**Choosing biaxial strain in the (0001) plane to set the volume per atom of Si2GeSn (P3m1)**

I search for the biaxial strain in the (0001) plane that brings the volume per atom of Si2GeSn (P3m1) to 22.4 Å³ ± 0.1 Å³, calculating with LDA in CP2K. I can run calculations only at the following settings: -4.5, -3, -1.5 and 0 %.

Run one, at 0 %: 22.9 Å³.

My current result is too high, and stretching a crystal usually gives it more volume. I therefore chose −1.5 % and obtained 22.4 Å³. This meets the target within the tolerance, which ends the search after two runs.